Using SevenNet-0+D3(BJ) in SevenNet 0.13.0, I calculate the formation energy of 15 crystals of three elements one by one until one comes to −0.4850 eV/atom, within 0.1000 eV/atom. For each candidate, the mean nearest-neighbour distance is known from earlier work, and I collect the values in the following table.

| candidate | structure | mean nearest-neighbour distance (Å) |
|---|---|---|
| AlGa4As5 | R3m | 2.46 |
| Lu4P2O3 | P-6m2 | 2.35 |
| MgCd2Cl6 | P-31m | 2.55 |
| Y4P2O3 | P-6m2 | 2.43 |
| Rb2K3Cl5 | C2/m | 3.27 |
| GaInAs2 | R3m | 2.51 |
| HfSiO4 | I4_1/a | 1.74 |
| ZnPO3 | R3 | 1.65 |
| ZrSnS4 | P2/m | 2.57 |
| TiSiO4 | P2/c | 1.80 |
| MgZn3O4 | Cc | 1.98 |
| Zn6Te5Se | C2 | 2.57 |
| ScAl5N6 | C2/m | 1.99 |
| MgZn3O4 | Cm | 1.98 |
| Sn3Se5S | P3m1 | 2.71 |

Earlier results for crystals of three elements show that those with a larger mean nearest-neighbour distance mostly have a higher formation energy. I use this to choose the next candidate.

1. Starting with ZrSnS4, I find −1.0813 eV/atom.
2. Since the value is too low, I move to Sn3Se5S, whose mean nearest-neighbour distance is larger at 2.71 Å. The result is −0.4341 eV/atom.

That fits −0.4850 eV/atom within the tolerance, and the search ends after two runs.